At which biaxial strain in the (010) plane does the density of LaScSi2O7 (C2) come to 4.187 g/cm³, to within 0.004 g/cm³? Calculations with PET-MAD-S 1.6+D3(BJ) in UPET 0.3.1 are used to answer this. Calculations are available only at the following settings: 0, +0.8, +1.6 and +2.4 %.

The first run, at +1.6 %, gives 4.157 g/cm³.

So far the result is too low. It is known that stretching a crystal usually lowers its density. The search therefore moves to +0.8 %, which yields 4.186 g/cm³.

This lies within the tolerance around the target of 4.187 g/cm³, and the search ends after two runs.